**Screening crystals of four elements for a wanted bulk modulus**

Which of 12 crystals of four elements has a bulk modulus of 161 GPa, within 9 GPa? To answer this, candidates are calculated one after another with PET-OMAD-S in UPET.

The formation energy of each candidate is known from earlier calculations and is listed in the table below.

```
candidate           formation energy (eV/atom)
BaSrBrN (P2/m)                         −1.3403
K2Ca2SbAs (P4mm)                       −0.8191
TaNbCu6S8 (P-42m)                      −0.6263
AlGaAg2Se4 (I-4)                       −0.4876
ScAl2InN4 (I-4)                        −1.1401
Zr2HfTiN4 (P2/m)                       −1.9384
Ta2Nb4AsP5 (Imm2)                      −1.0136
MgCdHgSe3 (P3m1)                       −0.6541
BaCaPd4P4 (I4/mmm)                     −0.8403
Ti3Nb2CN4 (R3m)                        −1.4694
K3NaIn4Te8 (P422)                      −0.6445
YSc4InN6 (Cm)                          −1.6461
```

The next candidate was chosen using a trend from earlier results for crystals of four elements: a higher formation energy mostly goes with a lower bulk modulus.

BaCaPd4P4 is calculated first, with a result of 107 GPa. The value lies below the target. The next candidate, ScAl2InN4, has a lower formation energy of −1.1401 eV/atom and gives 164 GPa. This is within the tolerance, and the search ended after two runs with this crystal.